We now ask at which share of N replaced by As the volume per atom of InN (wurtzite) reaches 18.685 Å³, to within 0.600 Å³, and we answer this with calculations using PBEsol in the unnamed plane-wave code. Here the choice is limited: a run can be performed at 0, 33.3, 66.7, 83.3 and 100 %, and at no other setting.

The first run, at 83.3 %, gives 25.521 Å³.

We are above the target and need a second point to see which way to go. At 66.7 % the calculation gives 23.012 Å³.

By a linear estimate from the last two runs, the target should lie at about 38 %. The run at 33.3 %, the nearest setting available, gives 18.787 Å³.

This meets the target of 18.685 Å³ within the tolerance, which brings the search to an end.